**Cd4TeSe3 (Pmm2): choice of share of Se replaced by S for a target lattice parameter b**

At what share of Se replaced by S does the lattice parameter b of Cd4TeSe3 (Pmm2) reach 8.5415 Å, within 0.0100 Å? Calculations with Stillinger-Weber in LAMMPS 22 Jul 2025 answer this. The choice of setting is limited to 0, 33.3, 66.7 and 100 %.

Starting at 100 % gives a value of 8.4959 Å. An extreme setting was tried first. The value it gave was too low. Only one direction is left open. With 66.7 %, the value is 8.5407 Å. The result meets the target within the tolerance. No further runs are needed.